## Using strain along [010] under uniaxial stress to adjust the density of Au4N3Cl3 (C2)

The question is this. At which strain along [010] under uniaxial stress does the density of Au4N3Cl3 (C2) reach 7.785 g/cm³, within 0.006 g/cm³? We answer it with calculations using PET-OMat-S in UPET 0.3.1. The available settings are limited to 0, +1, +2 and +3 %. Other settings cannot be computed.

The first run, at +1 %, gives 7.797 g/cm³. Here the result is too high. Since stretching a crystal usually lowers its density, we can tell where to look rather than guess. The next run uses +2 %, and it yields 7.765 g/cm³. We have now tried +1 % and +2 %, which sit next to each other among the settings. Their results lie on either side of 7.785 g/cm³, but neither is close enough. The best we can report is +1 %, with 7.797 g/cm³. A straight line between the two points meets the target at roughly +1.4 %.